**Selecting among crystals of four elements by mean nearest-neighbour distance**

Which of 12 crystals of four elements has a mean nearest-neighbour distance of 2.0505 Å, within 0.0200 Å? To answer this, the mean nearest-neighbour distance is calculated for one candidate at a time with r2SCAN in the unnamed code. For every candidate, the mean atomic mass is known in advance:

| candidate | mean atomic mass (u) |
|---|---|
| GaAg2BTe4 (I-4) | 101 |
| Al2In2Sb3As (Cmm2) | 90 |
| NiPtRu2Si8 (R3m) | 57 |
| In2Pb3O5F2 (I4/mmm) | 81 |
| La2AlFeO6 (Fm-3m) | 46 |
| BeSn2Pb3Te6 (C2/m) | 136 |
| MgZnCd2S4 (Pmmm) | 55 |
| NiAgPd4Sn2 (Pmmm) | 104 |
| CoNiIrSi6 (Imm2) | 53 |
| ZrWSiN (R3m) | 79 |
| Cd2Pb2TeS3 (R3m) | 108 |
| Ga6As3PN2 (P31m) | 59 |

For crystals of four elements, previous results indicate that the mean atomic mass and the mean nearest-neighbour distance tend to rise together, a higher mean atomic mass mostly accompanying a larger mean nearest-neighbour distance. The next candidate is chosen with this in mind. Beginning with ZrWSiN, the result is 2.2805 Å. Since the result exceeds the target, MgZnCd2S4 is chosen next for its lower mean atomic mass of 55 u. Its value is 2.6405 Å. The result for MgZnCd2S4 moved away from the target, against the rule of thumb, so mean atomic mass is not all that counts. The search continues. Since the result exceeds the target, La2AlFeO6 is chosen next for its lower mean atomic mass of 46 u. Its value is 2.0558 Å. Being within the tolerance, this crystal satisfies the search, and no further candidates are examined.